## The density of Mn4N (Pm-3m) as a function of strain along [111] under uniaxial stress

At what strain along [111] under uniaxial stress does the density of Mn4N (Pm-3m) reach 7.978 g/cm³ within 0.006 g/cm³? Runs with LDA in the unnamed plane-wave code settle this. Calculations are available only at -1.6, -0.8, 0, +0.8 and +1.6 %, so the answer must be chosen from these settings.

Starting at 0 % gives 8.040 g/cm³. It is known that stretching a crystal usually lowers its density. The present value is too high, so the search moves to +1.6 % and obtains 7.979 g/cm³. This agrees with the target of 7.978 g/cm³ within the tolerance, so the search ends after two runs.